At which biaxial strain in the (11-20) plane does the minimum direct gap of AlInAs2 (P3m1) reach 1.685 eV, within 0.003 eV? We answer this with G0W0@r2SCAN calculations in VASP. Before these calculations, we relax the crystal structures with HSE06. Our calculations admit no settings other than -3, -2, -1 and 0 %.

A first calculation at 0 % returns 1.536 eV. With the first run at the outermost setting and its value too low, all remaining settings lie on a single side. The calculation therefore continues with -2 %, which yields 1.683 eV. This meets the target 1.685 eV within the tolerance and ends the search after two runs.